There are 14 candidates, all of them crystals of space group I4/mcm. We want one with a density of 5.716 g/cm³, accurate to 0.300 g/cm³. The calculations use PET-OMAD-S, run in UPET. The following table lists the mean atomic mass of each candidate, which is known beforehand.

| candidate | mean atomic mass (u) |
|---|---|
| Y5Ni2Bi | 96 |
| La3GaIn4 | 118 |
| Mg5Ge3H | 38 |
| ZnGeTe2 | 98 |
| Zr2Ir | 125 |
| Ta2Co | 140 |
| InTlS2 | 96 |
| InTe | 121 |
| RbInTe2 | 114 |
| Cr5B3 | 37 |
| PdSi | 67 |
| CaTiO3 | 27 |
| TlAgI2 | 142 |
| Al2Au | 84 |

Among crystals of space group I4/mcm, a higher mean atomic mass mostly goes with a higher density. This is known from earlier results. It helps us choose the next candidate. A first calculation for InTlS2 yields a density of 6.422 g/cm³. Too high. Next comes Al2Au, with a lower mean atomic mass of 84 u. It yields 8.104 g/cm³. The result for Al2Au moved away from the target. This goes against the rule of thumb. Clearly the mean atomic mass is not all that counts. We continue the search. We are above the target. We therefore move to a lower mean atomic mass. The candidate PdSi has 67 u and gives 5.808 g/cm³. We are done. The answer is PdSi, with 5.808 g/cm³. In total we made three runs.